# Finding a crystal with a chosen density among crystals that contain selenium

There are 15 crystals that contain selenium to choose from. We want one whose density is 6.323 g/cm³, within 0.200 g/cm³, and we calculate one candidate at a time with SCAN in VASP. The table below gives the mean atomic mass of each candidate, which is known in advance.

```
candidate,structure,mean atomic mass (u)
MgPbSe2,P4/mmm,97.36
Be2Cd2Te3Se,R3m,88.08
SiGeSn2Se4S4,C2,65.19
MgHgSe2,I-42d,95.71
SnPb2SeS2,I4/mmm,112.70
Ca3SnSe,Pm-3m,63.58
LiY3Se2S3,P-62m,58.64
PtSe,P4_2/mmc,137.03
MgSe,P4_2/mnm,51.64
LuScAl2Se6,P2_1/c,74.77
Be2TeSe,P-4m2,56.15
Sn3Se2S,P-3m1,91.02
As2SeO2,I4/mmm,52.16
InSe,rock salt,96.90
Ge4Se3S,Pmmm,69.94
```

In earlier results for crystals that contain selenium, crystals with a higher mean atomic mass mostly show a higher density. The choice of candidate follows this trend.

We begin with LuScAl2Se6. Its density comes out as 5.363 g/cm³.

The result falls short of the target. So we look for a higher mean atomic mass and take Be2Cd2Te3Se, with 88.08 u. Its result is 5.450 g/cm³.

We are below the target, so the next crystal should have a higher mean atomic mass. MgPbSe2 fits, with 97.36 u, and gives 6.366 g/cm³.

That value is near enough to the target, and we stop here with this crystal.